The target is a maximum zone-centre phonon frequency without LO shift of 527.85 cm⁻¹, with a tolerance of 20.00 cm⁻¹, among 12 crystals of space group P-4m2. Each candidate is calculated in turn with SevenNet-l3i5 in SevenNet. The table below lists the volume per atom of each candidate, taken from earlier calculations.

\begin{tabular}{lr}
\hline
candidate & volume per atom (Å³) \\
\hline
ZrHfTa2O8 & 11.2 \\
Bi2TeCl2O & 24.9 \\
Al2SbAs & 27.2 \\
Hf4Ni3P8 & 14.9 \\
Cu2NF & 12.0 \\
HfTiN2F2 & 11.0 \\
Hf3TiS8 & 20.2 \\
Si3Sn & 24.0 \\
Bi2SeCl2O & 23.6 \\
ZnCuO2 & 12.1 \\
GaInAs2 & 26.7 \\
In4AsP3 & 27.2 \\
\hline
\end{tabular}

Guided by earlier results for crystals of space group P-4m2, the search assumes that a larger volume per atom mostly means a lower maximum zone-centre phonon frequency without LO shift. The search begins with Bi2SeCl2O, which gives 250.03 cm⁻¹. That is too low, so a crystal with a smaller volume per atom comes next: HfTiN2F2, with 11.0 Å³. It gives 595.34 cm⁻¹. That is too high, so a crystal with a larger volume per atom comes next: Hf4Ni3P8, with 14.9 Å³. It gives 361.55 cm⁻¹. A linear estimate from the last two results gives a volume per atom of about 12.1 Å³. With 12.1 Å³, ZnCuO2 is the closest of the remaining crystals, and it yields 439.40 cm⁻¹. Since the value is below the target, a candidate with a smaller volume per atom is chosen: ZrHfTa2O8, at 11.2 Å³. Its result is 595.33 cm⁻¹. With the result too high, Cu2NF follows, having a larger volume per atom of 12.0 Å³. It gives 538.71 cm⁻¹. That makes it the crystal sought, and the search stops after six runs.